Worked example: finding the pressure at which Cr2AsP (P-6m2) reaches a chosen Fermi velocity

The task: find the pressure at which Cr2AsP (P-6m2) has a Fermi velocity of 2.80 ×10⁵ m/s, give or take 0.02 ×10⁵ m/s. Each trial is a PBEsol calculation run in Quantum ESPRESSO. All crystal structures were first relaxed with PBE, and the calculations were then done on those structures. Keep in mind that results can be obtained for 0, 1.5, 3, 4.5 and 6 GPa only, so those are the settings we can check.

The first run, at 0 GPa, gives 3.16 ×10⁵ m/s. We began at one end of the range and got a value above the target. The search can only continue in one direction now. Trying 1.5 GPa gives 3.01 ×10⁵ m/s. Drawing a straight line through the last two points, we expect the target near 3.6 GPa. We run the closest setting, 3 GPa, and get 2.90 ×10⁵ m/s. Using a linear estimate through the last two points gives about 4.4 GPa. The nearest setting is 4.5 GPa, and there the value is 2.80 ×10⁵ m/s. That is within the tolerance of the target, so no further runs are needed.